## Tuning the formation energy of Si3Ge8Sn3 (Cm) by share of Sn replaced by Pb

At which share of Sn replaced by Pb does the formation energy of Si3Ge8Sn3 (Cm) come to 0.07 eV/atom, to within 0.01 eV/atom? This question is addressed through PET-OMat-S calculations carried out in UPET. Runs are possible at 0, 33.3, 66.7 and 100 % and at no other settings.

The initial run was made at 33.3 % and produced 0.11 eV/atom.

This value is too high, and a single run does not show in which direction to proceed. A second run was therefore made at 0 %, giving 0.07 eV/atom.

This lies within the tolerance of the target, and the search is concluded after two runs.